## Screening crystals that contain germanium for a chosen band gap

Task: among 11 crystals that contain germanium, find one whose band gap is 1.87 eV, within 0.04 eV. Candidates are computed one after another. We use optB88-vdW in VASP 6.6.1. The geometry of each crystal was first relaxed with rVV10.

The following table shows the mean atomic mass for each candidate. These values are known in advance.

```
candidate           mean atomic mass (u)
GeSb2Te3Se (R3m)                   111.1
VGe2SbTe5 (P3m1)                   106.2
GeSnTeSe (R3m)                      99.5
GeTe (R-3m)                        100.1
GaGeSnSbTe5 (P3m1)                 113.4
GeTe (Pnma)                        100.1
GePbTeC (R3m)                      104.9
Ge4Se3S (Pm)                        69.9
GeO (Cmce)                          44.3
GePbSe2 (P2_1/m)                   109.4
Ge4Sn4Te9S3 (P1)                   100.5
```

For crystals that contain germanium, mean atomic masses and band gaps mostly move in opposite directions in earlier results. So a higher mean atomic mass points to a smaller band gap. The choice follows this rule. We start with GeTe (R-3m). The result is 0.00 eV. The value falls short of the target. We pick a lower mean atomic mass. GeO has 44.3 u and yields 1.89 eV. This matches the target of 1.87 eV. The crystal sought is found after two runs.